### A search for a target effective hole mass of ZrHf2TiO8 (Cm) by adjusting the pressure

The aim is to find the pressure at which the effective hole mass of ZrHf2TiO8 (Cm) reaches 2.51 mₑ, within 0.02 mₑ. Calculations with r2SCAN in GPAW are used to answer this. At settings other than 0, 2, 4 and 8 GPa, no runs could be done.

A first run at 0 GPa results in 2.90 mₑ.

With the first run at the limit of the range and its value too high, only the settings on the far side were left to try. 2 GPa came next and gave 2.80 mₑ.

A linear estimate based on the last two runs points to about 7.8 GPa. We therefore run at 8 GPa, the closest available setting, and obtain 2.52 mₑ.

This meets the target within the tolerance, which ended the search.